For P (Cmce), the pressure is varied until the density reaches 5.0 g/cm³ within 0.1 g/cm³. All runs use PBEsol in the unnamed code. The set of permitted settings is limited to -2, -1, 0, 1.8, 4.2, 9, 18, 45 and 60 GPa.

The search starts at 0 GPa, where the result is 3.2 g/cm³. 1.8 GPa is chosen next because the value is too low and pressure raises the density. The calculation returns 3.4 g/cm³. The linear estimate from the last two runs is about 16.2 GPa. The run at 18 GPa, the closest available setting, gives 4.2 g/cm³. Drawing a straight line through the last two results puts the target near 34.2 GPa. The next run uses 45 GPa and gives 4.7 g/cm³. The last two runs define a straight line that meets the target at about 61.2 GPa. The nearest possible setting, 60 GPa, yields 5.0 g/cm³. The target of 5.0 g/cm³ is met within the tolerance after five runs.

The complete sequence of runs, as performed, is given in the table that follows.

```
pressure (GPa),density (g/cm³)
0,3.2
1.8,3.4
18,4.2
45,4.7
60,5.0
```